This search targets a volume per atom of 10.569 Å³, within 0.020 Å³, for WC (WC type). The variable is the biaxial strain in the (0001) plane, and SevenNet-0 calculations in SevenNet 0.13.0 supply each value. Runs are available at 0, +1, +2 and +3 % and at no other settings.

The search starts at +1 %, where the result is 10.711 Å³.

The value so far is too high. Since stretching a crystal usually gives it more volume, the search moves to 0 %, which gives 10.575 Å³.

This is within the tolerance of the target value, so the search ends.